Selecting from crystals that contain selenium by band gap

Using Quantum ESPRESSO 7.5 with AM05, we screen 8 crystals that contain selenium one by one for a band gap of 0.55 eV within 0.05 eV. The calculations use structures previously relaxed with PBEsol.

Each candidate's mean atomic mass is available beforehand:

```
candidate   structure  mean atomic mass (u)
Zn5Se2S3          R3m                 58.10
MgZn3Se2S2        R3m                 55.31
MnZnCdSe3        Imm2                 78.27
Hg5Se2S3          R3m                125.71
ZnCdSeS          P3m1                 72.21
Cd5Se2S3          R3m                 81.62
LiAsSe2            Cm                 59.95
Cd5Se4S           R3m                 91.00
```

Among crystals that contain selenium, a higher mean atomic mass has mostly gone with a smaller band gap in earlier results, and this guides the search.

For Cd5Se2S3, the first candidate, the band gap is 0.67 eV.

Too high. A higher mean atomic mass is needed, so Cd5Se4S (mean atomic mass 91.00 u) is calculated, giving 0.55 eV.

This crystal is the one sought, and the search ends.